To find which of 12 crystals of space group R-3m has a density of 6.0 g/cm³ within 0.3 g/cm³, candidates are calculated one at a time with PBE in VASP. Below, each candidate is listed with its mean atomic mass, which is known beforehand.

| candidate | mean atomic mass (u) |
|---|---|
| Ru3Mo2 | 99 |
| InOs | 153 |
| Pt2SnSe3 | 124 |
| Cs3Ge2S3 | 80 |
| Tl2Si3 | 99 |
| ScAgTe2 | 102 |
| Hf2Ti2Ge3 | 96 |
| B3N2 | 12 |
| InSb2 | 119 |
| HfB4 | 44 |
| Cu3Sn2 | 86 |
| AlAs2 | 59 |

Among crystals of space group R-3m, a higher mean atomic mass has mostly gone with a higher density in earlier results, and the search uses this as a guide. For the first candidate, InOs, the result is 14.6 g/cm³. The result is above the target. The next candidate, AlAs2, has a lower mean atomic mass of 59 u and gives 4.9 g/cm³. On a straight line through the two latest results, the target corresponds to a mean atomic mass near 70 u. Next is Cs3Ge2S3, the closest of those left at 80 u. It gives 3.4 g/cm³. This step, to Cs3Ge2S3, went against the rule of thumb and away from the target. The mean atomic mass is therefore not everything, and the search continues. To bring the value up, a crystal with a higher mean atomic mass is chosen: ScAgTe2, at 102 u. It gives 6.2 g/cm³. Since the value is within the tolerance, this crystal is the answer, and no further crystals need to be checked.